### A target maximum gap near the Fermi level among carbon-doped crystals

The aim is to find, among 17 carbon-doped crystals, one with a maximum gap near the Fermi level of 2.171 eV, within 0.100 eV. Candidates are calculated one by one with PBE in the unnamed plane-wave code. Known values of the distance to the site's neighbours, from earlier calculations:

<table>
<tr><th>candidate</th><th>crystal structure</th><th>defect</th><th>mean distance to neighbours (Å)</th></tr>
<tr><td>AlGa2AsP2</td><td>P3m1</td><td>C-doped, cell of 24 atoms</td><td>2.036</td></tr>
<tr><td>Si3N4</td><td>P31c</td><td>C-doped, cell of 28 atoms</td><td>1.816</td></tr>
<tr><td>Al3GaIn2N6</td><td>P3m1</td><td>C-doped, cell of 36 atoms</td><td>2.020</td></tr>
<tr><td>Si2GeN4</td><td>Imma</td><td>C-doped, cell of 28 atoms</td><td>1.950</td></tr>
<tr><td>Y2ScInN4</td><td>I-4m2</td><td>C-doped, cell of 32 atoms</td><td>2.403</td></tr>
<tr><td>Zr3Hf3N4O6</td><td>Cm</td><td>C-doped, cell of 32 atoms</td><td>2.183</td></tr>
<tr><td>AlGa2B2N5</td><td>Imm2</td><td>C-doped, cell of 50 atoms</td><td>1.618</td></tr>
<tr><td>YSc2InN4</td><td>I-4m2</td><td>C-doped, cell of 32 atoms</td><td>2.348</td></tr>
<tr><td>Al2InN3</td><td>Cmc2_1</td><td>C-doped, cell of 36 atoms</td><td>1.982</td></tr>
<tr><td>BAs</td><td>zinc blende</td><td>C-doped, cell of 54 atoms</td><td>2.086</td></tr>
<tr><td>GaN</td><td>zinc blende</td><td>C-doped, cell of 32 atoms</td><td>1.970</td></tr>
<tr><td>Li3N</td><td>P6/mmm</td><td>C-doped, +1% biaxial strain in the (0001) plane, cell of 32 atoms</td><td>2.130</td></tr>
<tr><td>Si2N2O</td><td>Cmc2_1</td><td>C-doped, cell of 40 atoms</td><td>1.817</td></tr>
<tr><td>AlGa3In2N6</td><td>P3m1</td><td>C-doped, cell of 36 atoms</td><td>1.998</td></tr>
<tr><td>ScN</td><td>P6_3/mmc</td><td>C-doped, cell of 32 atoms</td><td>2.219</td></tr>
<tr><td>MgSiN2</td><td>P3m1</td><td>C-doped, cell of 36 atoms</td><td>1.728</td></tr>
<tr><td>Sc4AlInN6</td><td>C2</td><td>C-doped, cell of 48 atoms</td><td>2.248</td></tr>
</table>

The choice is guided by earlier results for carbon-doped crystals: where the distance to the site's neighbours is larger, the maximum gap near the Fermi level is mostly smaller. The search starts with C-doped BAs, which gives 0.636 eV. The last result is too low. A smaller distance to the site's neighbours points to C-doped MgSiN2 (1.728 Å), which gives 0.387 eV. The result for C-doped MgSiN2 moved away from the target, against the rule of thumb. So the distance to the site's neighbours is not all that counts. The search continues. Since the value is too low, C-doped AlGa2B2N5 is tried next for its smaller distance to the site's neighbours of 1.618 Å. It gives 2.156 eV. This crystal meets the target of 2.171 eV, and the search ends after three runs.